## Finding the share of Cd replaced by Hg at which Cd8Te6SeS (Pmm2) reaches the wanted volume per atom

The question here is at which share of Cd replaced by Hg the volume per atom of Cd8Te6SeS (Pmm2) reaches 33.170 Å³, within 0.030 Å³. I answered it with MACE-MPA-0+D3(BJ) calculations in MACE. I should say that runs are possible at 0, 37.5, 50, 75 and 100 % and at nothing in between.

Starting at 0 %, the result was 32.814 Å³.

Next comes 50 %, with a result of 33.106 Å³. The reason for this choice is that the first run, at an end of the available settings, gave a value that was too low, which leaves only one side open.

That step went the right way but not far enough, so the next run was at 100 %, further on. It gave 33.361 Å³.

The results at 50 % and 100 % bracket the target, so the next run was at 75 %. It gave 33.169 Å³.

This result is close enough to 33.170 Å³, so no further runs are needed. The search took four runs in total.

An interpolation between the runs suggests that exactly 33.170 Å³ would be reached near 75.1 %.